The aim is to find the biaxial strain in the (100) plane for which Ba2ZrTiO6 (P4/mmm) has a mean nearest-neighbour distance of 2.1789 Å, with a tolerance of 0.0010 Å. Each run is a calculation with PET-OMat-S+D3(BJ) in UPET 0.3.1. Keep in mind that runs exist for -1, 0, +1 and +2 % only.

Starting at 0 %, we obtain 2.1926 Å. The value so far is too high. Since stretching a crystal usually moves its atoms apart, the next run moves to -1 %, which gives 2.1788 Å. With this result the target of 2.1789 Å is met, and the search ends. Interpolation between the runs places an exact 2.1789 Å at about -0.99 %.